At which biaxial strain in the (0001) plane does the volume per atom of LaMg2Te3F (P-6m2) come to 25.288 Å³, within a tolerance of 0.040 Å³? This is established through calculations with PBEsol using Quantum ESPRESSO. Results can be obtained at 0, +0.8, +1.6 and +2.4 %, and at no other settings.

The starting point is 0 %, which gives 24.766 Å³. It is known that stretching a crystal usually gives it more volume. As the value at this stage is too low, the search proceeds to +1.6 %, which gives 25.293 Å³. The target is thereby reached within the tolerance, and the search closes after two runs. Interpolating between the calculated points, the target of exactly 25.288 Å³ would be reached at approximately +1.585 %.